This section searches for the shear strain between [110] and [001] at which WO3 (ReO3 type) has a minimum direct gap of 2.68 eV, within 0.01 eV. The runs use HSE06 in VASP 6.6.1. At present, the runs are limited to 0, +1.5, +3 and +4.5 %.

A first calculation at 0 % yields 2.81 eV.

With the first run at an extreme setting and a result above the target, there is no room to go further out. The search continues with +1.5 % and obtains 2.78 eV.

The last step went the right way but not far enough, so the next run goes further, to +3 %. It gives 2.73 eV.

Drawing a straight line through the last two results puts the target near +4.5 %. The closest setting on offer, +4.5 %, gives 2.68 eV.

With the target of 2.68 eV met within the tolerance, the search ends.